At which biaxial strain in the (001) plane does the density of Zr2HfTiO8 (C222) come to 5.229 g/cm³, within 0.007 g/cm³? This is answered by SevenNet-0 calculations carried out in SevenNet. Calculations can be carried out only at 0, +1.2, +2.4 and +3.6 %.

At 0 %, a value of 5.320 g/cm³ is obtained.

It is known that stretching a crystal usually lowers its density. With the current value too high, +1.2 % was therefore chosen next, and 5.274 g/cm³ was obtained.

From a straight line through the last two results, the target is expected at about +2.4 %. The run at +2.4 %, the nearest possible, gives 5.231 g/cm³.

The result at +2.4 %, 5.231 g/cm³, meets the target of 5.229 g/cm³. Three runs were needed in total.

A complete list of the runs, in chronological order, is given below.

<table>
<tr><th>strain (%)</th><th>density (g/cm³)</th></tr>
<tr><td>0</td><td>5.320</td></tr>
<tr><td>1.2</td><td>5.274</td></tr>
<tr><td>2.4</td><td>5.231</td></tr>
</table>